### The formation energy of crystals of space group Pm: locating a target value

The task is to find, among 12 crystals of space group Pm, a crystal whose formation energy is -1.52 eV/atom. A deviation of 0.04 eV/atom is allowed. The calculations use PBE+D3(BJ) in VASP 6.6.1, one crystal after another.

From earlier calculations, each candidate has a known mean nearest-neighbour distance. The table gives them.

| candidate | mean nearest-neighbour distance (Å) |
|---|---|
| GeSn3Se7S | 2.6319 |
| HfTaTe2Se2 | 2.6810 |
| ZrHfTe2Se2 | 2.7335 |
| Sb4Te5S | 2.9127 |
| W3SnTe5Se3 | 2.6868 |
| W3MoSe3S5 | 2.4364 |
| Sn2I3Br3 | 2.8859 |
| NbVS4 | 2.3817 |
| MgCdSn2O4 | 2.0858 |
| TiPtTe3S | 2.5491 |
| Mo4Te7Se | 2.7026 |
| TaPtAs2Br2 | 2.5786 |

Among crystals of space group Pm, a larger mean nearest-neighbour distance mostly goes with a higher formation energy. This is known from earlier results, and it guides our choice.

We start with Sb4Te5S. The result is -0.14 eV/atom.

Too high. We move to a smaller mean nearest-neighbour distance and choose NbVS4 (2.3817 Å). This gives -1.06 eV/atom.

Draw a straight line through the last two points. It meets the target near a mean nearest-neighbour distance of 2.1162 Å. The closest remaining candidate is MgCdSn2O4 (2.0858 Å). The result is -1.50 eV/atom.

So this is the crystal we wanted. The search took three runs.